At which strain along [0001] under uniaxial stress does the density of Zr4Al3C6 (P6_3/mmc) reach 5.411 g/cm³, within 0.010 g/cm³? We answer this with calculations using r2SCAN in VASP. Only a fixed set of settings is available. These are -3, -1.5, 0, +1.5 and +3 %.

A first run at 0 % gives 5.363 g/cm³.
Our value is too low. It is known that stretching a crystal usually lowers its density. This points to -3 % as the next setting. With -3 %, the value is 5.466 g/cm³.
By a straight line through the last two points, the target lies at about -1.4 %. We run at -1.5 %, the nearest setting. This gives 5.415 g/cm³.
The run at -1.5 % gives 5.415 g/cm³. That is close enough to 5.411 g/cm³. We needed three runs in total.